Here, PET-MAD-S 1.6 calculations in UPET 0.3.1 locate the pressure that gives GeBi2Te2S2 (I-4m2) a mean nearest-neighbour distance of 2.84 Å to within 0.01 Å. Only the settings 0, 2, 4, 6 and 8 GPa are available for this search.

The search begins at 2 GPa, which yields 2.80 Å.

The current value is too low. It is known that pressure usually brings the atoms closer together. This points the search to 0 GPa, and the run there gives 2.84 Å.

With this result inside the tolerance, the search concludes after two runs.